### A target maximum zone-centre phonon frequency without LO shift among crystals of space group Imm2

This search goes through 15 crystals of space group Imm2 to find one with a maximum zone-centre phonon frequency without LO shift of 218 cm⁻¹, within 20 cm⁻¹. Candidates are calculated one by one with MACE-MPA-0, using MACE. From earlier calculations, the mean nearest-neighbour distance of every candidate is already known:

```
candidate   mean nearest-neighbour distance (Å)
BaSrZr2O6                                  2.23
Ge5Se2S3                                   2.61
YHfFe2Co2                                  2.60
NbMoN2                                     2.18
Zn2NiTe3                                   2.57
In2WB2                                     2.06
BaHfAl2O6                                  2.00
Hf2Ti2NbC5                                 2.22
Zn2CdTe3                                   2.72
YScBN3                                     1.93
Hf2TaC                                     2.29
CdCu3Sn2O8                                 2.03
TiAl2Ni2W                                  2.51
BaSrPb2O6                                  2.28
GeSn2Pb3                                   2.81
```

To decide which candidate to try, we use what is known about crystals of space group Imm2. Earlier results show that those with a larger mean nearest-neighbour distance mostly have a lower maximum zone-centre phonon frequency without LO shift.

We start with In2WB2, which gives 587 cm⁻¹. This is too high, so the next candidate should have a larger mean nearest-neighbour distance. We take TiAl2Ni2W, whose mean nearest-neighbour distance is 2.51 Å. It gives 505 cm⁻¹. The result is above the target. The next choice is a crystal with a larger mean nearest-neighbour distance: GeSn2Pb3, at 2.81 Å. It gives 149 cm⁻¹. From the last two results, a straight line points to a mean nearest-neighbour distance near 2.75 Å. Zn2CdTe3 is nearest among those left, with 2.72 Å, and gives 164 cm⁻¹. This is too low, so the next candidate should have a smaller mean nearest-neighbour distance. We take YHfFe2Co2, whose mean nearest-neighbour distance is 2.60 Å. It gives 262 cm⁻¹. Linear estimate from the last two results: mean nearest-neighbour distance about 2.65 Å. The nearest remaining candidate, Ge5Se2S3 at 2.61 Å, gives 218 cm⁻¹. The result lies within the tolerance around the target, which makes this crystal the answer to the search.